## Search for the strain along [001] under uniaxial stress that gives ZrO2 (P4_2/nmc) the wanted minimum direct gap

For ZrO2 (P4_2/nmc), the strain along [001] under uniaxial stress was sought at which the calculated minimum direct gap equals 6.202 eV within 0.006 eV. All runs used HSE06@PBE in GPAW 26.7.0. Prior to computing the properties, each structure was relaxed with PBEsol. Runs are restricted to -1, 0, +1 and +2 %.

At +2 %, the initial value is 6.246 eV. At the outermost setting the value already exceeded the target, which leaves settings on one side only. Of these, +1 % is run next, with a result of 6.225 eV. Joining the last two runs by a straight line gives an estimate of about -0.1 %, and the closest setting that can be used, 0 %, gives 6.204 eV. The result meets the target of 6.202 eV within the tolerance, which ends the search.